Finding a crystal with a target effective electron mass among crystals that contain selenium

The task: find, among 8 crystals that contain selenium, a crystal whose effective electron mass comes within 0.020 mₑ of 0.241 mₑ. SIESTA 5.4.2 computes one candidate after the other with WC.

Earlier calculations already give the band gap of each candidate, listed below.

```
candidate           band gap (eV)
NaLaSe2 (R-3m)               2.06
Li2HgSiSe4 (I-42m)           1.36
KLaSe2 (R-3m)                2.17
Mg3CdSe2S2 (Cm)              2.17
Sn2SeO3 (R-3m)               1.46
Zn2TeSe (R3m)                0.54
Zn3CdSeS3 (P3m1)             0.81
RbLaSe2 (R-3m)               2.18
```

For crystals that contain selenium, earlier results link the two properties: where the band gap is larger, the effective electron mass is mostly larger too. That pattern steers the search. The search starts with RbLaSe2. Its effective electron mass is 0.584 mₑ. To bring the value down, we try Li2HgSiSe4, with a band gap of 1.36 eV, which is smaller. It returns 0.158 mₑ. Drawing a straight line through the latest two points, we expect the target at a band gap of about 1.52 eV. Sn2SeO3, with 1.46 eV, is the nearest choice and returns 0.249 mₑ. That matches the target of 0.241 mₑ, and the search ends after three runs.